**YAl5N6 (P-3m1): finding the pressure that gives the wanted band gap**

The task: find the pressure at which YAl5N6 (P-3m1) has a band gap of 1.95 eV, within 0.01 eV. We use PBE0@PBE in GPAW for each run. Before these calculations, the structures had been relaxed with r2SCAN. Keep the available settings in mind. They are 0, 4, 8 and 12 GPa, and nothing in between.

The first try is at 8 GPa, and it gives 2.00 eV.

That is too high. One run does not tell us which way to go, so we try a second setting, 12 GPa. It gives 1.95 eV. The search ends here, after two runs, since this result meets the target within the tolerance.